Our question concerns MgF2 (rutile): for which biaxial strain in the (001) plane is its volume per atom equal to 10.48 Å³, within a tolerance of 0.03 Å³? We answer it by calculation, using UPET 0.3.1 with PET-OMAD-S+D3(BJ). The available settings are limited to -3.6, -2.4, -1.2 and 0 %, and the answer must be sought among these.

Our starting point is 0 %, which gives 10.80 Å³. The current value is too high. From physics we expect the following: stretching a crystal usually gives it more volume. Following this, we continue with -1.2 % and obtain 10.62 Å³.

A straight line through the last two results reaches the target at about -2.1 %. The nearest available setting is -2.4 %, which gives 10.46 Å³. The result meets the target of 10.48 Å³ within the tolerance, and no further runs are needed.